# Target mean nearest-neighbour distance for PtIrSiGe (Pm) through adjustment of the biaxial strain in the (001) plane

This section describes a search: at which biaxial strain in the (001) plane does the mean nearest-neighbour distance of PtIrSiGe (Pm) come to 2.451 Å, within 0.001 Å? The calculations were done with PBE, using VASP 6.6.1. The choice is limited to 0, +1.2, +2.4 and +3.6 %. Runs at other settings are not possible.

At 0 %, the first calculation gives 2.442 Å.

The result so far is too low, and stretching a crystal usually moves its atoms apart. On that basis the search continues with +2.4 %, which returns 2.451 Å. That is close enough to the target of 2.451 Å, and the search stops after two runs.